### Which of the crystals that contain tantalum has the wanted density of states near the Fermi level?

Here the question is which of 13 crystals that contain tantalum has a density of states near the Fermi level of 0.55 states/eV per atom, within 0.02 states/eV per atom. To answer it, I calculate the density of states near the Fermi level with r2SCAN in VASP 6.6.1, one crystal at a time. All structures come from an earlier relaxation with rev-vdW-DF2.

The mean atomic mass of each candidate is already known and is listed below.

| candidate | mean atomic mass (u) |
|---|---|
| TaCrTe4 (P2/m) | 124 |
| TaSi2C3 (P3m1) | 46 |
| TaSi4Ge2C3 (R3m) | 47 |
| Ta2Si3Sn2C3 (R3m) | 72 |
| TaWS4 (P-6m2) | 82 |
| TaPtSnS6 (P3m1) | 76 |
| TaPtS4 (P2/m) | 84 |
| Ta2PdS6 (C2/m) | 73 |
| TaSi2C3 (Imm2) | 46 |
| TaReSe4 (P-6m2) | 114 |
| TaReTe4 (P-6m2) | 146 |
| TaTeS (P-6m2) | 114 |
| TaSiC2 (Pmm2) | 58 |

Within crystals that contain tantalum, the earlier data show that a higher mean atomic mass usually means a higher density of states near the Fermi level. This guides which crystal I look at next. First I calculate TaReSe4, which gives 0.72 states/eV per atom. To bring the value down, I go to a crystal with a lower mean atomic mass: TaPtS4 (84 u). It gives 0.55 states/eV per atom. This is the crystal I was looking for, so the search ends here.